### Adjustment of pressure to set the mean nearest-neighbour distance of NiSi2 (fluorite)

The pressure is sought at which NiSi2 (fluorite) has a mean nearest-neighbour distance of 2.2968 Å, with a tolerance of 0.0030 Å. Calculations with PBE in GPAW decide the question. Only the settings 0, 4, 8, 12 and 16 GPa can be computed.

Starting at 0 GPa, the result is 2.3601 Å. It is known that pressure usually brings the atoms closer together. With the present value too high, the next run uses 4 GPa and gives 2.3403 Å. A straight line through the two most recent runs puts the target at roughly 12.8 GPa. The next run uses 12 GPa, the closest possible setting, and yields 2.3063 Å. Assuming a straight line through the last two results, the target lies near 14.2 GPa. The run is made at the closest available setting, 16 GPa, and gives 2.2915 Å. No available setting meets the tolerance. The target 2.2968 Å lies between the results for 12 GPa and 16 GPa, which are neighbouring settings, but neither result is close enough. The closer of the two is 16 GPa, with 2.2915 Å. Linear interpolation between the two results reaches the target at about 14.6 GPa.